### Finding the biaxial strain in the (001) plane that gives Li3AgH8N4 (I-4) a set strain normal to the plane

The question is which biaxial strain in the (001) plane brings the strain normal to the plane of Li3AgH8N4 (I-4) to 1.86 %, within 0.20 %. Each run uses PBEsol in VASP. Available settings for runs: -3, -1.5, +1.5 and +3 %, and none in between.

The first run, at +3 %, gives −1.73 %. The value so far is too low. Since a crystal that is stretched in a plane usually gets thinner across it, the next run uses −1.5 %, which gives 0.88 %.

On a straight line through the last two points, the target lies at about −3.2 %. A run at the nearest setting, −3 %, gives 1.79 %. That meets the target of 1.86 % within tolerance. The search stops here, after three runs.

The runs above, in sequence:

```
strain (%)  normal strain (%)
3                       −1.73
−1.5                     0.88
−3                       1.79
```